One candidate at a time, PBE calculations in VASP 6.6.1 give the volume per atom of 12 crystals of space group P-3m1 that contain phosphorus until one reaches 15.1 Å³, within 0.3 Å³. Known in advance, the mean atomic mass of each candidate is listed below:

| candidate | mean atomic mass (u) |
|---|---|
| Sc3BP2 | 34.6 |
| Pt3P2 | 129.4 |
| Al2BP3 | 26.3 |
| Al3B2P | 22.3 |
| KTaP2 | 70.5 |
| Sb2P3H | 56.2 |
| BP2 | 24.3 |
| LuAg3P4 | 77.8 |
| Ta3P2 | 121.0 |
| Hg3P2 | 132.7 |
| PC | 21.5 |
| TaTl3P2 | 142.7 |

Among crystals of space group P-3m1 that contain phosphorus, those with a higher mean atomic mass mostly have a larger volume per atom, according to earlier results. The choice follows that.

1. Al3B2P comes first, with a volume per atom of 13.0 Å³.
2. The last result is below the target, so the search moves to a higher mean atomic mass. Sb2P3H, with 56.2 u, gives 17.7 Å³.
3. Joining the last two results by a straight line points to a mean atomic mass of roughly 37.4 u. Sc3BP2 lies nearest with 34.6 u and yields 17.5 Å³.
4. The last result is above the target, so the search moves to a lower mean atomic mass. BP2, with 24.3 u, gives 15.0 Å³.

This is the crystal that was looked for.